The task is to find the pressure that brings the volume per atom of Rb2O (antifluorite) to 25.10 Å³, within 0.08 Å³, with optB88-vdW calculations in CP2K 2026.2. Calculations are available only at 0, 0.5, 1, 1.5 and 2 GPa.

The search starts at 0 GPa, which gives 25.98 Å³.

The value so far is too high. Since pressure lowers the volume per atom, the next setting is 0.5 GPa, which gives 25.54 Å³.

A straight line through the last two runs reaches the target at about 1.00 GPa. The nearest available setting, 1 GPa, gives 25.14 Å³.

The search thus ends after three runs, the target of 25.10 Å³ being met within the tolerance.